Our question is at what strain along [0001] under uniaxial stress the volume per atom of In6SbAs5 (P3m1) reaches 29.090 Å³, allowing a tolerance of 0.010 Å³. To answer it, we run calculations with GFN1-xTB in tblite. Only -3, -2, -1 and 0 % are available as settings for the runs, and any answer must be chosen from among them.

Our first calculation, at -2 %, yields 28.994 Å³. With a value that is too low, we can use what physics tells us to pick the next setting. In this case stretching a crystal usually gives it more volume, which points toward -1 %, and that setting gives 29.093 Å³. That result is close enough to the target, 29.090 Å³, and the search ends after two runs. Interpolating between the calculated points, we estimate that the value would be exactly 29.090 Å³ at roughly -1.03 %.